We searched 12 films that contain sulfur for an ionisation energy of 6.135 eV (within 0.060 eV). The ionisation energy of each candidate was computed in turn with PBEsol in GPAW. The band gap of each candidate is known from earlier calculations and is listed below.

```
candidate,crystal structure,film,band gap (eV)
Sn3Se2S(10-10),P-3m1,14.4 Å,0.18
BaZnSO(100),Cmcm,9.8 Å,2.01
Pb4TeSe2S(100),I4/mmm,9.2 Å,0.38
AgBiS2(11-20),R-3m,6.2 Å,0.68
Sc2S3(010),C2/m,5.5 Å,1.41
CdSiCS(11-20),P3m1,10.0 Å,0.85
MgZn3S4(11-20),P3m1,9.6 Å,2.71
CdHgS2(10-10),P6_3mc,7.2 Å,0.82
LiGaS2(11-20),P3m1,7.6 Å,1.99
AlTlSeS(11-20),R3m,7.3 Å,1.09
Cd3SeS2(110),Cmc2_1,6.3 Å,1.95
ZnCd2Hg2S5(010),Cm,4.1 Å,1.78
```

For films that contain sulfur, earlier results indicate that the ionisation energy is mostly higher where the band gap is larger. We rely on this when choosing candidates.

The first candidate is CdHgS2(10-10), with an ionisation energy of 5.745 eV.

The result falls short of the target, which points to a larger band gap. We therefore take AlTlSeS(11-20) (1.09 eV) and obtain 5.496 eV.

AlTlSeS(11-20) does not follow the rule of thumb: its result lies further from the target, so the band gap is not the whole story. The search continues. To bring the result up, we pick a crystal with a larger band gap, namely ZnCd2Hg2S5(010) (1.78 eV), and obtain 5.783 eV.

A linear estimate from the two latest results points to a band gap around 2.63 eV, and MgZn3S4(11-20) (2.71 eV) is the nearest candidate still left. It gives 6.147 eV.

This meets the target of 6.135 eV within the tolerance, so the search ends with this crystal.